At what share of Ge replaced by Si does the lattice parameter a of BeGeAsP (Pm) reach 6.563 Å, to within 0.007 Å? We answer this with calculations using SevenNet-0 in SevenNet 0.13.0. The setting cannot be varied freely here, because results can be obtained at 0, 25, 50 and 75 % and at no other values.

At 75 %, the starting point, the result is 6.431 Å. The value from the first run, made at an extreme setting, is too low. Because no setting lies further out on that side, the search must turn toward the others, and the next run, with 50 %, gives 6.477 Å. A straight line through the last two runs reaches the target at about 3 %. The nearest available setting is 0 %, and it gives 6.564 Å. The result is within the tolerance of the target, so we stop here, having made three runs.